Using the unnamed code at the HSE06 level, we looked for a crystal among 10 crystals that contain bismuth whose minimum direct gap is 4.289 eV, within 0.100 eV, one calculation at a time. Relaxation of the structures had been done with PBEsol ahead of these runs.

For all candidates the mean atomic mass is already available:

| candidate | structure | mean atomic mass (u) |
|---|---|---|
| Tl2BiSbTe4 | C2/m | 156.2 |
| Al2BiSb | R3m | 96.2 |
| YBi2ClO4 | P4/mmm | 75.8 |
| BaBiIO2 | Cmcm | 101.0 |
| AuBiS2 | P-6m2 | 117.5 |
| ScAl2BiO6 | R3 | 40.4 |
| LaIn2BiO6 | R32 | 67.4 |
| TaPb2BiO6 | Pmm2 | 90.0 |
| Ba8Bi4H2O | I4/mmm | 130.2 |
| Li3Bi | Fm-3m | 57.4 |

Among earlier results for crystals that contain bismuth, those with a higher mean atomic mass mostly have a smaller minimum direct gap, which guides the choice here.

The search starts with YBi2ClO4, giving 2.698 eV. Below the target, hence a lower mean atomic mass: Li3Bi, with 57.4 u, gives 1.727 eV. The rule of thumb fails for Li3Bi, whose result moved away from the target. Clearly the mean atomic mass is not the whole story, and the search continues. Since the value falls short, we chose ScAl2BiO6, with a lower mean atomic mass of 40.4 u, and obtained 4.202 eV. This is the crystal sought, so the search ends here.